Sought: a crystal, out of 13 films that contain silicon, whose work function is within 0.05 eV of 4.58 eV. Method: PBE. Program: VASP. One candidate per run. Earlier calculations give the following values of the mean nearest-neighbour distance for the candidates.

| candidate | crystal structure | film | mean nearest-neighbour distance (Å) |
|---|---|---|---|
| NiSi(001) | Pnma | 11.2 Å | 2.285 |
| PdRuSi4(11-20) | R-3m | 8.1 Å | 2.430 |
| WMoSi4(100) | Cmmm | 4.6 Å | 2.533 |
| HfTiSi2(010) | P2_1/m | 7.4 Å | 2.502 |
| ZrTiSi4(001) | – | 9 Å, Zr at the surface | 2.565 |
| CoNiSiGe(010) | Pmc2_1 | 11.8 Å | 2.288 |
| Ti2PtIrSi4(010) | – | 13 Å, Ir at the surface | 2.483 |
| TiTa2Si4Ge2(001) | C222 | 13.4 Å | 2.594 |
| TiNbSi2(100) | Immm | 3.6 Å | 2.541 |
| LaPd2Si2(100) | I4/mmm | 4.3 Å | 2.528 |
| CoNiSi4(11-20) | R-3m | 7.6 Å | 2.321 |
| HfVSi4(010) | Amm2 | 5.3 Å | 2.496 |
| Mg6Si5Pb4(110) | – | 11 Å, Pb at the surface | 2.752 |

Trend for films that contain silicon from earlier results: larger mean nearest-neighbour distance, mostly smaller work function. The search follows this trend.

Run 1: CoNiSi4(11-20), work function 4.94 eV.

Too high. Moving to a larger mean nearest-neighbour distance, PdRuSi4(11-20) (2.430 Å) is calculated next and gives 4.61 eV.

This is within the tolerance of the target, so this crystal is the one sought.